The following runs, performed with PBE in the unnamed plane-wave code, seek the biaxial strain in the (001) plane that brings the minimum optical phonon frequency of MgZnO2 (P-4m2) to 186.5 cm⁻¹, with a tolerance of 0.6 cm⁻¹. Calculations are available only at the following settings: -1.5, -0.75, 0, +0.75 and +1.5 %.

Starting at +0.75 %, the value obtained is 183.2 cm⁻¹.

This is below the target. Since a single run does not show which direction to take, a second run is made at +1.5 %. It gives 186.3 cm⁻¹. This lies within the tolerance around the target of 186.5 cm⁻¹, and the search ends after two runs.